**On the share of Sn replaced by Sb required for a given lattice parameter a of SiGe5Sn4 (Imm2)**

At what share of Sn replaced by Sb does the lattice parameter a of SiGe5Sn4 (Imm2) reach 4.2952 Å, to within 0.0050 Å? This question is addressed here by calculations with PBE in the unnamed code. The set of settings at which calculations were possible is limited to 0, 5, 12.5 and 25 %.

At 12.5 %, the initial run yields 4.3444 Å. As the value is too high and the direction of change is not yet known, a further calculation is performed at 5 %. It gives 4.3132 Å. A linear estimate from the last two runs places the target near 0.7 %. The closest setting that can be used is 0 %, and there the value is 4.2936 Å. The target is thus reached within the tolerance, and the search ends here.

For reference, the table below lists every run discussed so far, arranged in the order of execution.

\begin{tabular}{lr}
\hline
share replaced (\%) & a (Å) \\
\hline
12.5 & 4.3444 \\
5 & 4.3132 \\
0 & 4.2936 \\
\hline
\end{tabular}